# Finding a crystal with a chosen effective electron mass among crystals of space group R3 that contain oxygen

The search looks among 13 crystals of space group R3 that contain oxygen for one with an effective electron mass of 0.55 mₑ, to within 0.01 mₑ. Candidates are calculated one after the other with LDA in VASP. The geometries come from an earlier relaxation with PBEsol.

The following values of minimum direct gap come from earlier calculations on the candidates.

| candidate | minimum direct gap (eV) |
|---|---|
| Mg2SiGeO6 | 4.801 |
| AlGa2InO6 | 2.804 |
| Lu2MgHfO6 | 4.466 |
| Zn3TeO6 | 1.243 |
| ScAlIn2O6 | 2.957 |
| MgSc2HfO6 | 4.532 |
| Cd2GeSnO6 | 0.868 |
| AlGa3O6 | 3.537 |
| LuAlIn2O6 | 2.690 |
| ScGaIn2O6 | 2.575 |
| Zn2GeSnO6 | 1.440 |
| YAlIn2O6 | 2.723 |
| Mg2GeSnO6 | 2.730 |

The choice is guided by a trend seen in earlier results for crystals of space group R3 that contain oxygen: those with a larger minimum direct gap mostly show a larger effective electron mass.

The calculation for MgSc2HfO6, the first candidate, gives 2.10 mₑ. To bring the value down, a crystal with a smaller minimum direct gap is chosen: Cd2GeSnO6, at 0.868 eV. It gives 0.16 mₑ. A straight line through the last two results puts the target at a minimum direct gap of about 1.605 eV. Among the crystals left, Zn2GeSnO6 comes nearest, at 1.440 eV, and gives 0.20 mₑ. Too low, so ScGaIn2O6 is tried next, with a larger minimum direct gap of 2.575 eV. Its result is 0.28 mₑ. The result is below the target. The next candidate, AlGa3O6, has a larger minimum direct gap of 3.537 eV and gives 0.28 mₑ. That is too low, so a crystal with a larger minimum direct gap comes next: Lu2MgHfO6, whose minimum direct gap is 4.466 eV. It gives 0.44 mₑ. The search ended without a match. Judging by the results so far and the rule that guided the search, the wanted crystal should have a minimum direct gap between 4.466 eV and 4.532 eV, but none of the untried candidates falls in that range. The closest result was that of Lu2MgHfO6, at 0.44 mₑ.